The question here is at which pressure the volume per atom of ScAlIn2O6 (R3) reaches 11.072 Å³, within 0.040 Å³. It is answered with PET-OMat-S calculations in UPET. Calculations for this entry are available only at 0, 5, 10 and 15 GPa.

Starting at 0 GPa, the calculation gives 11.694 Å³.

So far the result is too high. It is known that pressure lowers the volume per atom, so 5 GPa is the natural next step, and it gives 11.362 Å³.

By a linear estimate from the last two runs, the target should lie near 9.4 GPa. Using the closest available setting, 10 GPa, gives 11.080 Å³.

This meets the target of 11.072 Å³ within the tolerance, and the search is complete.